Looking for the biaxial strain in the (0001) plane that gives TiWN2 (P-6m2) the wanted volume per atom

Task: tune the biaxial strain in the (0001) plane until TiWN2 (P-6m2) has a volume per atom of 10.015 Å³, within 0.020 Å³. All runs are PBE in CP2K 2026.2. The available settings are limited to -1, 0, +1 and +2 %, and the answer must be sought among these.

The first run, at 0 %, gives 9.884 Å³. The value so far is too low. Since stretching a crystal usually gives it more volume, the next run uses +1 %, which gives 10.021 Å³.

That meets the target: +1 % gives 10.021 Å³, after two runs. For the record, interpolation between runs puts exactly 10.015 Å³ at about +0.96 %.